## Finding the biaxial strain in the (001) plane at which AlCo2CuO4 (C2/m) reaches a chosen strain normal to the plane

Using VASP and PBE, we search for the biaxial strain in the (001) plane at which AlCo2CuO4 (C2/m) reaches a strain normal to the plane of -1.0 % within 0.2 %. Calculations are available only at the following settings: -2, -1, +1 and +2 %.

Starting at -1 %, the calculation yields 1.0 %. Recall that a crystal that is stretched in a plane usually gets thinner across it. The value so far being too high, the next run takes +1 %, and the result is -0.9 %. With this result inside the tolerance, the search ends after two runs.